At which pressure does the minimum direct gap of FeAs2 (Pnnm) reach 0.49 eV, to within 0.01 eV? Calculations with PBEsol in VASP 6.6.1 can answer that. The search is confined to 0, 5, 10 and 20 GPa, as these are the only settings at which runs can be made.

The first run, at 20 GPa, gives 0.59 eV. With the first run at a limit of the range and its value too high, the remaining candidates all lie on one side. Trying 10 GPa next gives 0.53 eV. The last two points, joined by a straight line, suggest about 3.3 GPa. Taking the nearest setting, 5 GPa, the result is 0.49 eV. With that, the target of 0.49 eV is met within the tolerance after three runs.